Which of 12 crystals that contain strontium has a minimum direct gap of 3.773 eV, to within 0.060 eV? Candidates are calculated one after another with PBEsol+U in Quantum ESPRESSO 7.5. Relaxation of the crystal structures had been carried out beforehand with PBE.

For all candidates, the mean atomic mass is available in advance, as shown below.

| candidate | structure | mean atomic mass (u) |
|---|---|---|
| SrTiAl2O6 | R32 | 28.5 |
| Sr2Si2GeO8 | P4bm | 33.2 |
| Sr2HfTiO6 | Fm-3m | 49.8 |
| Ba2SrTi3O9 | P4mm | 43.3 |
| BaSrZr2O6 | Amm2 | 50.3 |
| BaSrHf2O6 | P4/mmm | 67.8 |
| Ba2SrZr3O9 | P4/mmm | 52.0 |
| Sr2ZrSi2O8 | P4bm | 34.7 |
| BaSrTi2O6 | P4/mmm | 41.7 |
| BaSrTi2O6 | Amm2 | 41.7 |
| Sr2ZrTiO6 | Fm-3m | 41.0 |
| Sr7CaHf8O24 | Pm-3m | 61.6 |

Earlier results for crystals that contain strontium show that those with a higher mean atomic mass mostly have a larger minimum direct gap. This trend guides the choice of the next candidate. The initial calculation, for BaSrTi2O6 (P4/mmm), returns 2.410 eV. Too low. The search turns to BaSrHf2O6, whose mean atomic mass of 67.8 u is higher, and finds 3.942 eV. A straight line through the last two results puts the target at a mean atomic mass of about 64.9 u. Among the remaining candidates, Sr7CaHf8O24 comes nearest, with 61.6 u, and it gives 3.741 eV. This crystal therefore meets the target of 3.773 eV within the tolerance and is the one sought.